# Strain normal to the plane of ZnTe (P6_422) as a function of biaxial strain in the (11-20) plane

Sought: the biaxial strain in the (11-20) plane that gives ZnTe (P6_422) a strain normal to the plane of 1.021 %, within 0.200 %. All runs were made with BEEF-vdW in VASP 6.6.1. No settings other than -2.4, -1.2, +1.2 and +2.4 % were considered in the calculations.

The value obtained in the first run, at -2.4 %, is 1.953 %. The next run used +1.2 %, which gave -0.842 %. This setting was chosen on the side indicated by physics, since a crystal that is stretched in a plane usually gets thinner across it and the preceding value was too high. The target is estimated at about -1.2 % by a straight line through the two latest runs. The nearest setting that can be used is -1.2 %, and it gives 0.931 %. This value lies within the tolerance, so the search was concluded after three runs.

All runs described above are listed in the table below, in the order in which they were carried out.

| strain (%) | normal strain (%) |
|---|---|
| -2.4 | 1.953 |
| 1.2 | -0.842 |
| -1.2 | 0.931 |